At what biaxial strain in the (001) plane does the mean nearest-neighbour distance of Ga3AlAs4 (Pm) reach 2.442 Å, within 0.002 Å? To be settled by PBEsol calculations in GPAW. The available settings are -1, 0, +1 and +2 %. No runs are possible between or beyond them.

At +2 % the result is 2.476 Å. The result is too high, and stretching a crystal usually moves its atoms apart. Moved to +1 % accordingly, which gives 2.473 Å. Not there yet, though the trend is right. The run at −1 % gives 2.443 Å. This is close enough to 2.442 Å, so the search ends here, after three runs.